A search over pressure for a given change in volume per atom in CaPd2 (cubic Laves)

To see at which pressure CaPd2 (cubic Laves) attains a change in volume per atom of −4.184 %, within 0.200 %, we run a sequence of calculations with PBE in VASP. It is worth stating the constraint explicitly: the only settings available for runs are 1.5, 3, 4.5 and 6 GPa.

We begin at 3 GPa and obtain −2.938 %.

The result lies above the target, and one run alone does not tell us the direction. At 4.5 GPa we get −4.235 %. That lies within the tolerance of the target, so the search ends here.